The density of HgTe (zinc blende) as a function of biaxial strain in the (110) plane, and where it hits the target

We look for the biaxial strain in the (110) plane that brings the density of HgTe (zinc blende) to 7.80 g/cm³, within 0.01 g/cm³, calculating each setting with PBEsol+SOC in VASP. Only the settings 0, +0.5, +1 and +1.5 % are available, so the search is limited to these values.

We start at 0 % and get 7.92 g/cm³. Because stretching a crystal usually lowers its density and the current value is too high, the next setting to try is +0.5 %. This yields 7.88 g/cm³. A linear estimate based on the last two runs gives +1.50 %. Next is +1.5 %, the closest available setting, with a result of 7.79 g/cm³. That is within the tolerance, and the search ends after three runs.

The table below lists all runs described above, in the order in which they were made.

<table>
<tr><th>strain (%)</th><th>density (g/cm³)</th></tr>
<tr><td>0</td><td>7.92</td></tr>
<tr><td>0.5</td><td>7.88</td></tr>
<tr><td>1.5</td><td>7.79</td></tr>
</table>